The goal is the thickness of a film with (001) faces at which YN (rock salt) has an electron affinity of 2.020 eV, to within 0.040 eV. Each run uses RPBE in PySCF 2.15.1. PBEsol was used for the relaxation that preceded these calculations. Calculations can be done for 4.9, 7.3, 9.7 and 12.1 Å and for no other setting.

We start at 7.3 Å and get 2.608 eV. The result lies above the target. Which way to move is not yet clear, so a second run follows at 4.9 Å. It gives 2.017 eV. That is within the tolerance, so no further run is needed. Total: two runs.